At which biaxial strain in the (100) plane does the density of Pb4TeSeS2 (Pm) come to 7.64 g/cm³, within 0.01 g/cm³? This is answered by r2SCAN+rVV10 calculations carried out in VASP. Results can be obtained at 0, +0.75, +1.5 and +2.25 % and at no intermediate or additional settings.

The first run, at 0 %, gives 7.81 g/cm³. It is known that stretching a crystal usually lowers its density. With the current value too high, +1.5 % was therefore chosen next, and 7.69 g/cm³ was obtained. Linear estimation from the last two runs gives about +2.13 %. The run is made at +2.25 %, the closest available, with the result 7.64 g/cm³. The target of 7.64 g/cm³ is thus met within the tolerance, and the search is concluded after three runs.